Locating a crystal with a given density among crystals that contain hafnium

A density of 6.86 g/cm³ is wanted, within 0.10 g/cm³. The candidates are 9 crystals that contain hafnium. Each is calculated in turn, with PBE in SIESTA.

The candidates are listed below, with their known mean atomic mass.

\begin{tabular}{lrr}
\hline
candidate & structure & mean atomic mass (u) \\
\hline
ZrHf3O8 & I-42m & 62.89 \\
BaZrHfSnO6 & Fmm2 & 62.17 \\
ZrHfTi2Si4 & Pm & 59.72 \\
KLaHf2O6 & P4/mmm & 63.10 \\
HfWO5 & Amm2 & 63.19 \\
SrHfSb2Te2 & P4mm & 127.47 \\
HfTiO4 & F-43m & 48.39 \\
HfO2 & Pbcn & 70.16 \\
HfSiS & P4/nmm & 79.55 \\
\hline
\end{tabular}

Earlier results for crystals that contain hafnium show that those with a higher mean atomic mass mostly have a higher density. This is used to guide the choice.

1. A first calculation is made for HfO2. It gives 9.34 g/cm³.
2. Too high a value is found. Next comes HfTiO4, whose mean atomic mass is lower, at 48.39 u. The result is 2.93 g/cm³.
3. A straight line through the last two results puts the target at a mean atomic mass of about 61.74 u. Of the crystals left, BaZrHfSnO6 comes nearest, with 62.17 u. It gives 6.92 g/cm³.

This is the crystal that was looked for, and the search ends.